This entry searches 14 crystals of three elements for one with an effective electron mass of 0.09 mₑ, allowing 0.02 mₑ. I calculate candidates in turn with PBEsol+D3(BJ), using GPAW. All structures had first been relaxed using PBE+D3(BJ). Below, the candidates are listed with their band gap, taken from earlier calculations.

| candidate | band gap (eV) |
|---|---|
| InB7N8 (Cmm2) | 2.6 |
| In2SeS (P-6m2) | 0.4 |
| Bi2SeS2 (Pm) | 0.4 |
| CdHg3I8 (P-42m) | 1.2 |
| In2SeS (P6_3mc) | 0.5 |
| Sn4SeS7 (P3m1) | 0.5 |
| CaB2I8 (P-3m1) | 1.3 |
| Li4I3Cl (P3m1) | 4.2 |
| ZnCd2Cl6 (C2/m) | 3.4 |
| MgGeBr6 (R3) | 1.3 |
| ZnSnO2 (P4mm) | 1.4 |
| Cd2I3Cl (R-3m) | 1.8 |
| Bi2Te2S (R3m) | 0.5 |
| MgCdCl4 (C2/m) | 3.7 |

Earlier results for crystals of three elements show that those with a larger band gap mostly have a larger effective electron mass. This guides the choice of the next candidate.

1. MgGeBr6 is calculated first and gives 0.55 mₑ.
2. That is too high, so the next candidate should have a smaller band gap: In2SeS (P-6m2), with 0.4 eV. It gives 0.09 mₑ.

The search is complete after two runs, since this crystal is the one that was looked for.